# Finding the shear strain between [001] and [100] that gives In2AsP (P-4m2) a chosen mean nearest-neighbour distance

The aim here is to find the shear strain between [001] and [100] at which the mean nearest-neighbour distance of In2AsP (P-4m2) reaches 2.6232 Å, to within 0.0010 Å. This was done with calculations using PBE in CP2K 2026.2. For this part of the report, the only settings that could be modelled were 0, +2.25, +4.5 and +6.75 %.

Starting at +4.5 % gives a value of 2.6092 Å. This is too low, and one run does not show which way to go, so a second run was made at 0 %. It gives 2.6233 Å. This lies close enough to the target of 2.6232 Å, and the search was therefore stopped after two runs.